Objective: find the biaxial strain in the (001) plane at which the band gap of WO3 (P2_1/c) reaches 1.48 eV, within 0.01 eV. Method: PBE calculations in CP2K 2026.2. Only the settings -0.75, 0, +0.75 and +1.5 % can be run.

The search starts at 0 %, which gives 1.59 eV. The value is too high, and the direction of change is not yet known. A second run at +0.75 % gives 1.54 eV. A straight line through the last two runs reaches the target at about +1.65 %. The nearest available setting is +1.5 %, which gives 1.48 eV. The result meets the target of 1.48 eV within tolerance. The search ends after three runs.